Biaxial strain in the (0001) plane as a route to a target maximum zone-centre phonon frequency without LO shift in B2PN (R3m)

This search looks for the biaxial strain in the (0001) plane at which the maximum zone-centre phonon frequency without LO shift of B2PN (R3m) equals 946 cm⁻¹, to within 1 cm⁻¹. All runs are done with GFN1-xTB in tblite 0.8.0. Runs can only be done at -2, -1, 0, +1 and +2 %.

Starting at 0 %, the calculation gives 953 cm⁻¹.

The result is too high, but a single run does not show the direction. The next run, at −2 %, gives 974 cm⁻¹.

A straight line through the last two points crosses the target at about +0.7 %. Of the available settings, +1 % is nearest. It gives 946 cm⁻¹.

That lies within the tolerance around the target of 946 cm⁻¹. The search stops here.